Target: a Fermi velocity of 7.80 ×10⁵ m/s, within 0.02 ×10⁵ m/s, for CoSi2 (fluorite). Setting varied: pressure. Method: PBEsol in the unnamed plane-wave code. Only the settings 0, 5, 10, 15 and 20 GPa can be computed.

Run one, at 0 GPa: 7.52 ×10⁵ m/s. An extreme setting was tried first and returned a value below the target. The search continues on the one side left, with 5 GPa, which gives 7.66 ×10⁵ m/s. The linear estimate from the last two runs is about 10.0 GPa. The closest setting available is 10 GPa, which gives 7.79 ×10⁵ m/s. The value falls within the tolerance, and no further runs are needed.